The target is a transverse strain of 1.3 % for PdPtSi (half-Heusler), with a tolerance of 0.1 %. The setting varied is strain along [001] under uniaxial stress, and each point is calculated with rev-vdW-DF2 in CP2K 2026.2. The accessible settings are limited to -3, -1.5, +1.5 and +3 %.

The first run, at +3 %, gives −1.5 %.
Because a crystal that is stretched in one direction usually shrinks across it, a value that is too low points to −1.5 % as the next setting. That run gives 0.8 %.
The last two runs, joined by a straight line, point to about −2.5 %. At −3 %, the nearest setting available, the result is 1.3 %.
With the result this close to 1.3 %, within the tolerance, no further runs are needed. The search took three runs.